**On the pressure at which In2Ag (I4/mmm) attains a set lattice parameter c**

Sought: the pressure at which the lattice parameter c of In2Ag (I4/mmm) reaches 12.795 Å, within 0.008 Å. This is answered by calculations with PBE in VASP. Calculations are possible at 0, 0.5, 1, 1.5 and 2 GPa and at no other setting.

At 0 GPa, the first result is 12.914 Å.

The value so far is too high. Since pressure usually shortens the lattice parameters, 0.5 GPa was run next. It gave 12.870 Å.

A straight line through the two latest results meets the target at about 1.35 GPa. The setting 1.5 GPa is taken as nearest and gives 12.793 Å.

With this, the target of 12.795 Å is matched within the tolerance. The search ends here.